### Finding a target band gap among crystals of space group Cm that contain nitrogen

The question here was which of the 8 crystals of space group Cm that contain nitrogen reaches a band gap of 3.088 eV to within 0.080 eV. I used optB88-vdW in SIESTA and calculated the candidates one after the other. All structures were taken from an earlier relaxation with PBEsol.

The table below lists the mean atomic mass of each candidate, which was already known.

```
candidate,mean atomic mass (u)
AlBN2,16
Sc2Al3BN6,22
Hf2Nb3CN4,70
Sc2Al3GaN6,27
ScAl3N4,23
HfSi2GeSn2N8,47
YSc2Al3N6,29
Al3GaIn2N6,39
```

For crystals of space group Cm that contain nitrogen, earlier results suggest that the band gap is mostly smaller when the mean atomic mass is higher. I used this rule to pick candidates.

My first calculation was for YSc2Al3N6, with a result of 2.824 eV.

Because the result was too low, I looked for a lower mean atomic mass and chose ScAl3N4 at 23 u. I got 3.881 eV.

From a linear estimate based on the last two results, the target should lie near a mean atomic mass of 28 u. The closest remaining candidate was Sc2Al3GaN6, at 27 u, which gave 3.076 eV.

This crystal matches the target of 3.088 eV within the tolerance, which ended my search.